# Al2AsP (R3m): setting the volume per atom by pressure

The task is to find the pressure at which the volume per atom of Al2AsP (R3m) reaches 20.19 Å³, within 0.06 Å³. We answer this with revPBE+D3(BJ) calculations in CP2K. Calculations are limited to this set: 0, 1.5, 3 and 6 GPa.

The first run, at 0 GPa, gives 20.90 Å³. It helps to remember that pressure lowers the volume per atom. Our value is too high, so 3 GPa is the next setting on the right side, and it gives 20.22 Å³. We stop at 3 GPa, where the value of 20.22 Å³ meets the target. In total we made two runs.